Among 14 crystals of three elements, we look for a shear modulus of 70.2 GPa within 4.0 GPa. Candidates are run one after another with PET-OMAD-S in UPET. Below, each candidate is listed with its volume per atom from earlier calculations.

```
candidate,structure,volume per atom (Å³)
Al4SbAs3,I-42m,24.3
Nb2SiAs,P6_3/mmc,17.2
ZnIn2Te4,I-4,32.6
WMo2N3,Cmc2_1,9.8
GaIn2As3,P3m1,26.4
Mg4GeSn,P4/mmm,23.5
Pt2SiGe,P2_1/m,15.5
InBN2,I-42d,9.5
Sn2SbBr,P-6m2,30.8
Ga4Sb3As,P-43m,27.0
TiNbMo2,Heusler,15.8
CsRb3I4,Pm-3m,50.5
Zn2Cd3Pt3,Pmm2,16.1
K2PdC2,P-3m1,23.4
```

Among crystals of three elements, a larger volume per atom has mostly gone with a lower shear modulus in earlier results, and the search uses this as a guide.

We start with CsRb3I4, which gives 4.5 GPa. Since the result falls short, the next pick has a smaller volume per atom: ZnIn2Te4 at 32.6 Å³, yielding 16.2 GPa. With the result too low, we turn to K2PdC2, which has a smaller volume per atom (23.4 Å³). Result: 15.6 GPa. Against expectation, K2PdC2 took the value away from the target. Clearly more than volume per atom matters here, and the search goes on. Since the result falls short, the next pick has a smaller volume per atom: WMo2N3 at 9.8 Å³, yielding 205.4 GPa. A linear estimate based on the last two results gives a volume per atom of about 19.5 Å³. Of the remaining crystals, Nb2SiAs is closest at 17.2 Å³, and its result is 72.2 GPa. The search is therefore over: this crystal meets 70.2 GPa.